## Finding the share of S replaced by O that gives Lu2S3 (R-3c) its wanted refractive index

This search targets a refractive index of 2.134, within 0.020, for Lu2S3 (R-3c). The variable is the share of S replaced by O, and r2SCAN calculations in the unnamed code supply each value. Only the settings 0, 16.7, 66.7, 83.3 and 100 % enter the calculations, so the answer must come from among them.

At 0 %, the first calculation yields 2.406. With the first run at the edge of the range and its value too high, every remaining candidate lies on one side. The search turns to 66.7 % and obtains 2.206. Drawing a straight line through the two latest results puts the target near 91 %. At 83.3 %, the closest setting on offer, the result is 2.090. No available setting meets the target. The target of 2.134 lies between the results for 66.7 % and 83.3 %, which are neighbours, and 83.3 % comes closest with 2.090. Linear interpolation between them places the target near 77 %.